A crystal with a work function of 4.25 eV, within 0.03 eV, was sought among 11 films that contain aluminium. The work function was calculated for one candidate after another with PBEsol in GPAW.

The table below gives the mean nearest-neighbour distance for each candidate, as obtained in earlier calculations.

| candidate | crystal structure | film | mean nearest-neighbour distance (Å) |
|---|---|---|---|
| Al3Ga2Ir5(110) | – | 11 Å, Ga at the surface | 2.544 |
| AlGa4As5(100) | I-4 | 4.5 Å | 2.490 |
| GaAlSb2(11-20) | R3m | 6.5 Å | 2.651 |
| Al3Ga2(010) | Immm | 4.1 Å | 2.751 |
| Al5Ga(100) | C2/m | 12.0 Å | 2.796 |
| Al2NiRu(110) | P4/mmm | 8.4 Å | 2.482 |
| AlGa2InCo4(110) | – | 8 Å, In at the surface | 2.425 |
| BaSrAlGa3(11-20) | P3m1 | 8.8 Å | 2.810 |
| Al4Co(001) | I4/m | 5.7 Å | 2.535 |
| Zr2Al(11-20) | P6_3/mmc | 7.3 Å | 2.832 |
| TiTaAl6(010) | C2/m | 5.7 Å | 2.688 |

For films that contain aluminium, a larger mean nearest-neighbour distance has been found in earlier results to go mostly with a smaller work function. The choice was guided by this.

First, AlGa4As5(100) was calculated, with a result of 4.63 eV.

Too high a result was obtained, and the next candidate, GaAlSb2(11-20), was picked for its larger mean nearest-neighbour distance of 2.651 Å. Its result is 4.83 eV.

For GaAlSb2(11-20), the result went the wrong way, which shows that the mean nearest-neighbour distance does not decide everything. The search was continued from there. To bring the result down, Zr2Al(11-20) was taken next, as its mean nearest-neighbour distance of 2.832 Å is larger. It gave 4.22 eV.

This lies within the tolerance, and the search was stopped after three runs, with this crystal as the result.